This search asks which of 11 crystals of space group R3m that contain selenium reaches a minimum direct gap of 1.39 eV, with a tolerance of 0.06 eV. The calculations use HSE06@PBE in GPAW and treat the candidates one by one. Before these calculations, the crystal structures had already been relaxed with a different method, PBEsol.

The table below gives the mean atomic mass of each candidate, a value we already know before the search begins.

<table>
<tr><th>candidate</th><th>mean atomic mass (u)</th></tr>
<tr><td>Zn3CdSe3S</td><td>72.19</td></tr>
<tr><td>NaAsTeSe</td><td>76.12</td></tr>
<tr><td>Zn2SeS</td><td>60.45</td></tr>
<tr><td>CdSnSe2</td><td>97.27</td></tr>
<tr><td>MgHgTeSe</td><td>107.87</td></tr>
<tr><td>Na2Li2TeSe</td><td>44.41</td></tr>
<tr><td>ZnHgSeS</td><td>94.25</td></tr>
<tr><td>ZnBeTeSe</td><td>70.24</td></tr>
<tr><td>ZnCdTeSe</td><td>96.09</td></tr>
<tr><td>CaZnTeSe</td><td>78.01</td></tr>
<tr><td>KSe3Cl</td><td>62.29</td></tr>
</table>

For crystals of space group R3m that contain selenium, earlier results suggest that a higher mean atomic mass usually goes together with a smaller minimum direct gap. This gives us a useful hint about which candidate to try next.

We begin with MgHgTeSe, whose minimum direct gap comes out as 1.02 eV.

Since the result is too low, the next candidate should have a lower mean atomic mass. ZnHgSeS, at 94.25 u, gives 1.21 eV.

Estimate by straight line: mean atomic mass ≈ 81.35 u. Next CaZnTeSe (78.01 u): 2.08 eV.

At this point the search has come to an end without a match. Judging from the results so far and the rule that guided the search, the crystal we are looking for should have a mean atomic mass between 78.01 u and 94.25 u. However, none of the candidates we have not yet tried falls in that range, so there is nothing left to test. The closest result we obtained was that of ZnHgSeS, at 1.21 eV, after three runs in total.